Our question concerns Si3P4 (P6_3/m): which pressure yields a density of 2.37 g/cm³ within 0.01 g/cm³? We proceed by running PBE calculations in GPAW. Since calculations could be done at 0, 1, 2, 3 and 4 GPa only, the question must be answered among these values.

We begin at 0 GPa and obtain 2.26 g/cm³. 1 GPa is the next choice: the value is too low, and pressure raises the density. It yields 2.29 g/cm³. From a straight line through the two latest points, the target should lie at roughly 3.7 GPa. A run at 4 GPa, the nearest setting to this, yields 2.37 g/cm³. Since this is within the tolerance of the target value, the search is complete after three runs.

The following table summarises each run in turn, from first to last.

| pressure (GPa) | density (g/cm³) |
|---|---|
| 0 | 2.26 |
| 1 | 2.29 |
| 4 | 2.37 |